# Searching films with (001) faces that contain gold for a given surface energy

Which of 11 films with (001) faces that contain gold has a surface energy of 0.615 J/m², within 0.020 J/m²? We calculate the surface energy with EAM in LAMMPS 22 Jul 2025, one candidate at a time.

The starting point is the mean nearest-neighbour distance of each candidate, which earlier calculations supply as follows.

```
candidate    crystal structure    film  mean nearest-neighbour distance (Å)
AgAu4(001)                C2/m  18.4 Å                                2.802
Ag3Au(001)                C2/m  14.7 Å                                2.821
NiAu(001)                 C2/m   8.6 Å                                2.582
CuAu2(001)                C2/c  11.4 Å                                2.653
Cu3Au2(001)               C2/m  16.7 Å                                2.568
Au2Pd(001)              I4/mmm   5.9 Å                                2.755
Ta8Au(001)              I4/mmm   6.8 Å                                2.758
Au(001)                    fcc  10.3 Å                                2.876
Au4Pd(001)                C2/m  12.0 Å                                2.761
AuPt3(001)                C2/c   6.9 Å                                2.752
TiAu4(001)                I4/m   7.9 Å                                2.816
```

The choice of the next candidate follows a trend seen in earlier results for films with (001) faces that contain gold: a larger mean nearest-neighbour distance mostly comes with a lower surface energy.

1. The first candidate is CuAu2(001), and its surface energy comes out as 1.282 J/m².
2. Too high a value calls for a larger mean nearest-neighbour distance. With 2.821 Å, Ag3Au(001) fits, and its calculation yields 1.162 J/m².
3. We are above the target and move to Au(001), whose mean nearest-neighbour distance of 2.876 Å is larger. This gives 0.621 J/m².

Here the result agrees with the target of 0.615 J/m², which identifies this crystal as the one sought.